**Finding a crystal with a set longitudinal speed of sound among crystals that contain silicon**

Among 10 crystals that contain silicon, we looked for a longitudinal speed of sound of 5.1 km/s to within 0.3 km/s, calculating one candidate at a time with r2SCAN in VASP 6.6.1.

We used the known mean atomic mass of the candidates, listed here.

| candidate | mean atomic mass (u) |
|---|---|
| ZrSi (rock salt) | 60 |
| ZrSiSe (P4/nmm) | 66 |
| Mg4HfSiO8 (F-43m) | 31 |
| SiO2 (P3_221) | 20 |
| SiC (zinc blende) | 20 |
| SiGe (Pmm2) | 50 |
| IrSi2 (fluorite) | 83 |
| SiC (wurtzite) | 20 |
| Si2SnC3 (P6_3mc) | 35 |
| TiSi (Cmcm) | 38 |

Earlier results had shown that, for crystals that contain silicon, the mean atomic mass and longitudinal speed of sound mostly move in opposite directions, a higher mean atomic mass going with a lower longitudinal speed of sound. This informed the choice.

First calculated was TiSi, with a longitudinal speed of sound of 8.1 km/s. This was too high, so a crystal with a higher mean atomic mass came next: ZrSi, whose mean atomic mass is 60 u. It gave 6.0 km/s. Following a straight line through the last two points, we aimed for a mean atomic mass of about 69 u. The nearest remaining crystal, ZrSiSe at 66 u, gave 5.2 km/s. It was within the tolerance, so this crystal was the one sought and the search stopped.